The question is at what share of K replaced by Cs the Debye temperature of KI (rock salt) equals 115.9 K, give or take 2.0 K. Each run is a PBEsol calculation in VASP. The available settings are 0, 25, 50, 75 and 100 %, and no others.

Run one is at 0 % and yields 130.7 K. We started at the end of the range, and the result came out too high. That leaves settings on one side only. Next is 25 %, which gives 117.0 K. Close enough to the target of 115.9 K. The search ends after two runs.